A crystal with a given defect formation energy among gallium vacancies in crystals that contain antimony

The task is to find, among 10 gallium vacancies in crystals that contain antimony, a crystal whose defect formation energy is 2.008 eV within 0.020 eV. Each candidate is calculated in turn with PBEsol, using VASP 6.6.1. Previous calculations supply the outward shift of the neighbours for all candidates. They are collected in the following table.

```
candidate     crystal structure                                                     defect  mean outward shift of neighbours (Å)
Ga7SbAs2P4                   Cm  Ga vacancy (next to 1 As, 1 P and 2 Sb), cell of 27 atoms                                -0.361
Al3GaSb3As                  R3m                               Ga vacancy, cell of 31 atoms                                -0.291
AlGa2Sb2As                 Imm2       Ga vacancy (next to 2 As and 2 Sb), cell of 29 atoms                                -0.288
Ga4InSb5                    R3m                 Ga vacancy (site 3 of 4), cell of 29 atoms                                -0.339
GaIn3Sb3As                 Pmm2                               Ga vacancy, cell of 31 atoms                                -0.204
Ga3In4Sb3As4                 Cm                 Ga vacancy (site 2 of 3), cell of 27 atoms                                -0.301
Al2GaSb3                   P3m1                               Ga vacancy, cell of 23 atoms                                -0.299
Ga6Sb3AsP2                 P3m1                 Ga vacancy (site 6 of 6), cell of 35 atoms                                -0.486
Ga5Sb2As2P                  R3m                 Ga vacancy (site 2 of 5), cell of 29 atoms                                -0.487
Ga3Sb2P                    P3m1                Ga vacancy (next to 4 Sb), cell of 23 atoms                                -0.384
```

For gallium vacancies in crystals that contain antimony, earlier results link outward shift of the neighbours and defect formation energy: where the outward shift of the neighbours is larger, the defect formation energy is mostly higher. This trend guides the choice.

For the first candidate, the Ga vacancy in Ga3In4Sb3As4, the result is 2.377 eV.

This is too high, so the next candidate has a smaller outward shift of the neighbours: the Ga vacancy in Ga3Sb2P, at -0.384 Å. It gives 1.673 eV.

A straight line through the last two results puts the target at an outward shift of the neighbours of about -0.345 Å. Of the remaining candidates, the Ga vacancy in Ga4InSb5 comes nearest, at -0.339 Å, and gives 1.914 eV.

Outcome of the search: no crystal found. The guiding rule, applied to the data collected, narrows the outward shift of the neighbours of the wanted crystal to the range from -0.339 Å to -0.301 Å. No candidate left untried has an outward shift of the neighbours inside it. Closest so far: the Ga vacancy in Ga4InSb5, at 1.914 eV.